Here we search 8 crystals that contain aluminium for a band gap of 2.75 eV. The tolerance is 0.09 eV. We calculate one candidate after the other with LDA in SIESTA. First, the formation energy of every candidate. Earlier calculations give these values:

| candidate | formation energy (eV/atom) |
|---|---|
| Hf3NbAlSi3 (Pm) | −0.76 |
| Al2InN3 (C2/m) | −1.08 |
| Al3Ga3Sb4As2 (C222) | −0.21 |
| Al5Ga2Sb2As5 (R3m) | −0.36 |
| Al2GaInO6 (P-3m1) | −2.73 |
| Al2BiSb (P4mm) | 0.06 |
| AlP (zinc blende) | −0.61 |
| Al2Ir (antifluorite) | −0.69 |

Earlier results for crystals that contain aluminium link the two properties the opposite way: a higher formation energy mostly comes with a smaller band gap. This holds for crystals that contain aluminium, and we use it to guide the choice.

First candidate: Hf3NbAlSi3. Its band gap is 0.00 eV.

That is too low. So next we pick a crystal with a lower formation energy: Al2GaInO6, at −2.73 eV/atom. It gives 2.78 eV.

So the search ends here, after two runs. This is the crystal we wanted.